The strain along [010] under uniaxial stress is sought at which CrWN2 (Pmm2) has a uniaxial stress of −13.37 GPa, with a tolerance of 1.00 GPa. Calculations with PBEsol in VASP 6.6.1 decide the question. Only the settings -2, -1, +1 and +2 % can be computed.

The first run, at −1 %, gives −6.64 GPa. The current result is too high, and more stretching needs more tensile stress. The search therefore moves to −2 %. Result: −13.79 GPa. The deviation from −13.37 GPa is within the tolerance. The search is complete after two runs. Linear interpolation between the runs places the exact value of −13.37 GPa at about −1.94 %.